The question is which biaxial strain in its plane gives Ta3TeS5 (single layer) a film height of 3.44 Å, to within 0.01 Å. I answered it with PBE calculations in VASP. Runs are only available at 0, +1, +2 and +4 %.

The first run, at 0 %, gives 3.50 Å.

The value from the first run, at the edge of the available settings, is too high. That leaves one direction only, and +2 % gives 3.44 Å. This is within the tolerance, and the search is done.